The band gap of crystals that contain lanthanum and the search for a target value

For a set of 9 crystals that contain lanthanum, the task is to find one with a band gap of 3.008 eV, within 0.100 eV. Candidates are calculated one by one with PBE in SIESTA 5.4.2. The crystal structures had been relaxed with PBEsol before these calculations. For every candidate, the mean atomic mass is known beforehand, as shown below.

```
candidate           structure  mean atomic mass (u)
La2Al6AgAu               P4mm                  74.5
LaMnSi2                P4/mmm                  62.5
LaNbPb2S3O3              Pmm2                  79.0
LaTaSi2O8               I-4m2                  42.0
La2CoO4                I4/mmm                  57.2
La2SeO2                 P-3m1                  77.8
BaLa2ZrO6              P2_1/c                  60.2
La3Hg                P6_3/mmc                 154.3
LaAlO3       cubic perovskite                  42.8
```

For crystals that contain lanthanum, earlier results show that a higher mean atomic mass mostly goes with a smaller band gap, and the choice of candidates followed this trend.

1. For the first candidate, La2CoO4, the result is 0.000 eV.
2. This is too low, so a crystal with a lower mean atomic mass is next: LaTaSi2O8, whose mean atomic mass is 42.0 u. It gives 3.071 eV.

This crystal is therefore the one the search was looking for.